A band gap of 3.77 eV, within 0.20 eV, is the target for a search among 14 crystals that contain lead. Each candidate is calculated in turn with HSE06@PBE in GPAW. Structural relaxation had been carried out separately, with PBEsol, prior to these calculations.

Each candidate is listed below with its known mean atomic mass.

| candidate | structure | mean atomic mass (u) |
|---|---|---|
| Sr3PbF8 | C2/m | 52 |
| SiPb2N4 | I-42d | 71 |
| Mg3PbSe2S2 | Cmmm | 63 |
| SnPbCl2O | Pmmn | 83 |
| HgPbSeS | P3m1 | 130 |
| Hf2SiPbO8 | P3m1 | 60 |
| Si2GePbO8 | C2 | 39 |
| CaZr2PbO6 | Pmm2 | 53 |
| Pb3TeSeS | I4mm | 143 |
| Li2Ta2PbO7 | I4/mmm | 58 |
| Pb4TeSe2S | Cm | 143 |
| Sr3Nb4Pb3S16 | C2/m | 68 |
| TaPbSbO6 | F-43m | 67 |
| SiPbO4 | Pmn2_1 | 50 |

Earlier results for crystals that contain lead show that those with a higher mean atomic mass mostly have a smaller band gap. For crystals that contain lead, this is used to guide the choice. The search starts with Pb3TeSeS, which gives 0.47 eV. As the last value lies below the target, SiPb2N4, with a lower mean atomic mass of 71 u, follows. It yields 0.52 eV. With the result too low, Si2GePbO8 is calculated next, as its mean atomic mass of 39 u is lower. The value obtained is 3.67 eV. The crystal sought is thereby found, and no further candidates are examined.